Among 8 films with (100) faces, we are looking for one whose ionisation energy is 5.2 eV, to within 0.1 eV. Each candidate is calculated in turn with HSE06@PBE in GPAW. The atomic positions and cell shapes were relaxed in advance, using r2SCAN. For each candidate, the band gap is already known from earlier calculations. The values are collected in the following table.

| candidate | crystal structure | film | band gap (eV) |
|---|---|---|---|
| Al2InP3(100) | Imm2 | 4.0 Å | 2.972 |
| AlGa2Sb2As(100) | Imm2 | 4.3 Å | 1.416 |
| Ga5P4N(100) | Imm2 | 3.7 Å | 2.941 |
| Ga6Sb2AsP3(100) | C2 | 18.4 Å | 1.311 |
| Li2GeO3(100) | Cmc2_1 | 9.7 Å | 5.647 |
| ZnSiN2(100) | Pna2_1 | 7.9 Å | 3.442 |
| HfO2(100) | P4_2/nmc | 8.8 Å | 4.856 |
| ZrHf3O8(100) | Cmmm | 10.3 Å | 4.593 |

For films with (100) faces, earlier results point to a simple trend: the band gap and the ionisation energy tend to rise together, so a larger band gap mostly means a higher ionisation energy. That trend guides our choice. First up is ZrHf3O8(100). Its ionisation energy is 8.2 eV. The result is above the target. We therefore move to a smaller band gap and try Ga6Sb2AsP3(100) (1.311 eV), which gives 5.2 eV. This is the crystal that meets the target, found after two runs.